The aim was to identify the thickness of a film with (10-10) faces at which CsTlI2 (P-3m1) has an ionisation energy of 5.516 eV, within 0.002 eV. To this end, PBE calculations were carried out with PySCF 2.15.1. The available settings are restricted to 4.5, 9, 13.5 and 18 Å.

The search was started at 18 Å, where 5.526 eV was found. The first run sat at the edge of the available settings and exceeded the target. The search therefore moved inward to 13.5 Å, where the result was 5.522 eV. As the target had not yet been reached, the setting was moved further to 4.5 Å, where 5.401 eV was obtained. The runs at 4.5 Å and 13.5 Å lie on either side of the target. An intermediate setting, 9 Å, was therefore used, and 5.517 eV was obtained. With this value, the target is reproduced within the tolerance, and the search was terminated.